### Finding the shear strain between [001] and [110] at which AlRu (CsCl type) reaches the wanted mean nearest-neighbour distance

At which shear strain between [001] and [110] does the mean nearest-neighbour distance of AlRu (CsCl type) come to 2.523 Å, within 0.003 Å? We answer this with HSEsol calculations in the unnamed plane-wave code. Runs are possible only at 0, +1.5, +3 and +4.5 %.

The first result, at 0 %, is 2.559 Å.

Result of the first run: too high, at the end of the range of settings. The search therefore continues on the one remaining side, with +1.5 %, which gives 2.541 Å.

A straight line through the last two results meets the target at about +3.0 %, so we run at the nearest available setting, +3 %, and get 2.522 Å.

This is within tolerance of the target, so the search ends.